## Which share of In replaced by Al gives SrIn2S4 (Cccm) the wanted mean nearest-neighbour distance

Goal: find the share of In replaced by Al at which the mean nearest-neighbour distance of SrIn2S4 (Cccm) reaches 2.400 Å, within 0.008 Å. Calculations with PET-OMat-S+D3(BJ) in UPET 0.3.1 are used to answer this. We can run at 0, 25, 50, 75 and 100 %, with nothing in between.

At 0 %, the first calculation returns 2.545 Å.

With the starting run at the edge of the range and its value too high, all remaining candidates lie on one side. Result for 50 %: 2.404 Å. Close enough to 2.400 Å. Done after two runs.